# Search for a prescribed band gap among crystals of space group C2/c

Among 10 crystals of space group C2/c, we seek one with a band gap of 2.45 eV ± 0.10 eV, computing candidates in turn with PBE using VASP. The table gives the known mean atomic mass of every candidate.

| candidate | mean atomic mass (u) |
|---|---|
| SrLaI4 | 122.4 |
| Zn3P2O8 | 29.7 |
| MgRuO3 | 34.7 |
| InAuO3 | 72.0 |
| Na2PbO2 | 57.0 |
| HfNbC2 | 73.9 |
| NaAlSi2O6 | 20.2 |
| NaLiSi2 | 21.5 |
| Si2SnO6 | 30.1 |
| CsGaS2 | 66.7 |

Guided by earlier results, in which crystals of space group C2/c with a higher mean atomic mass mostly show a smaller band gap, the search proceeds accordingly.

First, MgRuO3 is calculated: 0.00 eV. To raise the result, the next candidate has a lower mean atomic mass: NaLiSi2 at 21.5 u, yielding 0.55 eV. Too low. A lower mean atomic mass is needed, so NaAlSi2O6 (mean atomic mass 20.2 u) is calculated, giving 5.24 eV. The search ends without a match. The results so far and the guiding rule place the wanted mean atomic mass between 20.2 u and 21.5 u, but no untried candidate falls in this interval. The closest result is that of NaLiSi2, at 0.55 eV.